### Co3PdSi4 (R3): setting the volume per atom by varying the biaxial strain in the (10-10) plane

A volume per atom of 11.548 Å³, within 0.030 Å³, is targeted for Co3PdSi4 (R3) by varying the biaxial strain in the (10-10) plane. All runs were made in UPET with PET-OMat-S. It should be kept in mind that calculations are possible at -2, -1, 0, +1 and +2 % and at no other settings.

The first run, at 0 %, gives 11.689 Å³. The value so far is too high. Since stretching a crystal usually gives it more volume, the next run uses -1 %, which gives 11.562 Å³. With this, the tolerance is satisfied and the search was stopped.